What pressure gives AlIn2N3 (Cmc2_1) the lattice parameter b we are after

To find the pressure at which AlIn2N3 (Cmc2_1) has a lattice parameter b of 17.783 Å (within 0.030 Å), I did a series of SevenNet-0 runs with SevenNet. I should mention that I'm limited to 0, 5, 10 and 20 GPa, and runs at any other setting aren't possible.

At 0 GPa, the starting point, the result was 17.967 Å.

So far the value had come out too high. As pressure usually shortens the lattice parameters, the sensible next step was 5 GPa, and that run gave 17.804 Å. That falls within the tolerance, so no further runs were needed.